Here is the question. At which pressure does the change in volume per atom of Al6AsP5 (P-4m2) reach -1.83 %, within 0.20 %? We answer it with PBE+D3(BJ) calculations in SIESTA. The catch is that runs exist for 1, 2, 3 and 4 GPa and for nothing in between.

The search begins at 2 GPa, which gives -2.25 %. This falls short. One run cannot show the direction, so we check 3 GPa. It gives -3.28 %. We moved away from the target. Turning around, we run at 1 GPa and get -1.16 %. The search ends without a match. The results for 1 GPa and 2 GPa lie on either side of -1.83 %. These settings are neighbours, and neither is within the tolerance. 2 GPa is closest, with -2.25 %. Between them, a straight line crosses the target at about 1.6 GPa.